Calculations with PBE in SIESTA are used to find the strain along [100] under uniaxial stress at which the volume per atom of ScTaPb2S6 (C2/m) comes to 23.25 Å³, within 0.01 Å³. Calculations can be run only at the settings -0.5, 0, +0.5 and +1 %, so the answer has to be taken from among these values.

The search starts at +0.5 %, with a result of 23.22 Å³.

Here the value is too low, and stretching a crystal usually gives it more volume. This points to +1 % as the next setting, which yields 23.25 Å³. This meets the target of 23.25 Å³ within the tolerance, and no further runs are needed.